### Searching among crystals that contain nickel for a given shear modulus

The search concerns 12 crystals that contain nickel, and the goal is a shear modulus of 29.5 GPa, within 1.0 GPa. With MACE-MPA-0 in MACE, the candidates are calculated one at a time. The table that follows lists the volume per atom of each candidate, taken from earlier calculations.

| candidate | structure | volume per atom (Å³) |
|---|---|---|
| Ni12Pd2Pt | C2/m | 12.04 |
| HfNiBi2O6 | R3 | 13.61 |
| LiZr2InNi | Cmmm | 18.66 |
| FeNi2Sn3 | Cmmm | 17.53 |
| Al7Co2Ni2Cu4 | P3m1 | 14.10 |
| Ni3PtSi4Ge4 | I4/mmm | 15.56 |
| CoNi2Pt3Si3 | P3m1 | 14.75 |
| CsNiP3O9 | R3 | 16.58 |
| Ga2Ni3Sn2 | Cm | 16.47 |
| NiSnBi2O6 | R3 | 13.52 |
| Fe3Co2Ni2 | Cm | 11.49 |
| Al2Ni12BiSb | Fmm2 | 12.35 |

For crystals that contain nickel, earlier results link a larger volume per atom to a lower shear modulus in most cases. The choice of the next candidate follows this rule. Calculated first, Al2Ni12BiSb has a shear modulus of 56.1 GPa. Since the value exceeds the target, the search moves to Ni3PtSi4Ge4, whose volume per atom of 15.56 Å³ is larger. Its result is 34.8 GPa. Fitting a straight line to the last two results gives about 16.36 Å³ as the volume per atom for the target. With 16.47 Å³, Ga2Ni3Sn2 is the nearest candidate left, and it comes out at 38.2 GPa. The step to Ga2Ni3Sn2 did not bring the value closer to the target, despite the rule of thumb. Evidently the volume per atom is not the only factor, and the search proceeds. Being too high, the value points to a larger volume per atom. Accordingly, FeNi2Sn3 (17.53 Å³) is calculated next, giving 59.3 GPa. Here the rule of thumb fails, as the value for FeNi2Sn3 has moved away from the target. Other factors besides the volume per atom must play a part, and further candidates are needed. With the last value too high, LiZr2InNi is taken next, as its volume per atom (18.66 Å³) is larger. The calculation yields 29.8 GPa. Here the target of 29.5 GPa is met, and the crystal in question has been found after five runs.